# Which of the films with (100) faces that contain oxygen has the ionisation energy we want?

The question is which of 13 films with (100) faces that contain oxygen has an ionisation energy of 8.8 eV, to within 0.1 eV. To answer it, we calculate the ionisation energy candidate by candidate, using PBE in VASP 6.6.1.

From earlier calculations we already know the band gap of each candidate. Here they are:

```
candidate     crystal structure    film  band gap (eV)
TiSiO4(100)                Cmmm   9.4 Å           0.66
BAsO4(100)                  I-4   4.6 Å           2.73
YTaO4(100)                I-4m2   6.0 Å           1.70
YScO3(100)                 Pnma   5.7 Å           3.11
Zn2CdO3(100)                 C2   5.1 Å           1.02
ZrTiO4(100)                C2/m   5.2 Å           2.90
NbMnO4(100)               I-4m2   3.9 Å           1.09
NbCuO3(100)                C2/m   7.6 Å           1.46
Zn3SO2(100)                Imm2   6.9 Å           1.79
MgPbO2(100)              P4/nmm   8.0 Å           0.42
HfGeO4(100)               I-4m2   7.7 Å           2.58
SiO2(100)                rutile   6.3 Å           4.55
KLaPdO3(100)               C2/m  19.6 Å           0.30
```

For films with (100) faces that contain oxygen, a larger band gap mostly goes with a higher ionisation energy, as earlier results show. That helps us decide which candidate to try.

1. First we calculate NbCuO3(100) and get an ionisation energy of 5.7 eV.
2. To bring the value up, we go to a crystal with a larger band gap: SiO2(100), at 4.55 eV. This gives 8.7 eV.

So this is the crystal we were looking for, and the search stops here after two runs.